Crystals of four elements: locating a target maximum zone-centre phonon frequency without LO shift

The task is to find a crystal with a maximum zone-centre phonon frequency without LO shift of 414 cm⁻¹, within 20 cm⁻¹, among 11 crystals of four elements. The maximum zone-centre phonon frequency without LO shift of each candidate is computed separately with MACE-MPA-0+D3(BJ) in MACE 0.3.16.

From earlier calculations, the candidates have the following mean nearest-neighbour distance:

| candidate | structure | mean nearest-neighbour distance (Å) |
|---|---|---|
| SrAgPO4 | Cmcm | 1.808 |
| K2LaScTe4 | C2/m | 3.119 |
| TiSnSe2S2 | P3m1 | 2.545 |
| Ba2SiGeN4 | I-4 | 2.029 |
| SrTi2PbO6 | P4mm | 2.049 |
| ZnCd4TeSe4 | R3m | 2.620 |
| Sr2TiPbO6 | I4/m | 2.113 |
| Sr2HfTiO6 | I4/m | 2.111 |
| HfGe2SnO8 | I-4 | 1.845 |
| Sr3HfSnO7 | I4mm | 2.178 |
| Al2Ga4Sb3P3 | Pmm2 | 2.446 |

Among crystals of four elements, a larger mean nearest-neighbour distance mostly goes with a lower maximum zone-centre phonon frequency without LO shift, according to earlier results. The search uses this rule.

For SrTi2PbO6, the first candidate, the calculation gives 792 cm⁻¹.

This result is too high. A crystal with a larger mean nearest-neighbour distance is tried next. That is TiSnSe2S2, with a mean nearest-neighbour distance of 2.545 Å. It gives 328 cm⁻¹.

Drawing a straight line through the last two points gives a target mean nearest-neighbour distance of about 2.453 Å. The candidate closest to this is Al2Ga4Sb3P3, with 2.446 Å. It yields 407 cm⁻¹.

The search therefore ends with this crystal.